The task is to find which of 9 crystals of four elements has a formation energy of −0.472 eV/atom, within 0.060 eV/atom. We calculate the formation energy one candidate at a time with PBEsol in VASP. Earlier calculations supply the volume per atom for every candidate. The table collects these values.

```
candidate           volume per atom (Å³)
InAu2Sn2Sb (P-4m2)                  24.7
Zn4SnSe4S (C2/m)                    19.4
Si2GeSnSe8 (Pmmm)                   23.2
MgZnCd4O6 (Cm)                      14.6
VAlMoGe3 (Cm)                       14.6
KYSn2O6 (P4/mmm)                    13.0
Zn3In2GeO8 (Cm)                     11.8
PdPt3Se4S4 (P-1)                    21.3
Al2Ga6As7N (P3m1)                   21.3
```

The choice draws on earlier results for crystals of four elements: where the volume per atom is larger, the formation energy is mostly higher as well. The first candidate is MgZnCd4O6, with a formation energy of −1.384 eV/atom. The result falls short of the target. We move to a larger volume per atom and take Zn4SnSe4S (19.4 Å³), which yields −0.442 eV/atom. The target of −0.472 eV/atom is met by Zn4SnSe4S at −0.442 eV/atom. The search takes two runs.